Finding a crystal with a chosen elastic constant C44 among crystals with the rock-salt structure

Here we search among 12 crystals with the rock-salt structure for an elastic constant C44 of 42 GPa. A result within 7 GPa counts as a match. We calculate the candidates one after another with r2SCAN+rVV10 in VASP 6.6.1. Here are the candidates together with their mean nearest-neighbour distances, taken from earlier calculations.

```
candidate,mean nearest-neighbour distance (Å)
GeSe,2.80
VN,2.05
RbH,2.98
ZrN,2.29
CdS,2.72
HfN,2.25
NbC,2.25
ZrAs,2.72
TiN,2.12
ScN,2.25
YBi,3.15
CsH,3.15
```

When we choose among the candidates, a pattern from earlier results helps. In crystals with the rock-salt structure, those with a larger mean nearest-neighbour distance mostly have a lower elastic constant C44.

First we take RbH, for which the elastic constant C44 is 7 GPa. Since the value is too low, a crystal with a smaller mean nearest-neighbour distance is chosen next. This is CdS, with 2.72 Å, and it gives 37 GPa. Because this result is within the tolerance, this crystal is the one we were looking for.